## Target volume per atom for MoC (WC type): scan of strain along [11-20] under uniaxial stress

Sought: the strain along [11-20] under uniaxial stress at which MoC (WC type) has a volume per atom of 10.493 Å³, within 0.009 Å³. Calculations with PBE in SIESTA 5.4.2. Of all settings, only -1.5, -0.75, 0, +0.75 and +1.5 % can be used for runs.

Starting at 0 %, the result is 10.443 Å³. As stretching a crystal usually gives it more volume, a value that is too low points to +0.75 %. That run gives 10.487 Å³. That matches 10.493 Å³ within tolerance, and the search stops here, after two runs.